Runs with PBEsol in VASP are to find the biaxial strain in the (001) plane at which the density of TaNb3Se6 (Pm) is 7.771 g/cm³, within 0.010 g/cm³. Settings other than -1, 0, +1 and +2 % cannot be run.

The first setting, 0 %, gives 7.963 g/cm³.

The result so far is too high, and stretching a crystal usually lowers its density. +1 % is therefore next and gives 7.867 g/cm³.

The last two points, joined by a straight line, give about +2.0 %. Closest available is +2 %, giving 7.772 g/cm³.

This is within tolerance, and the search ends after three runs.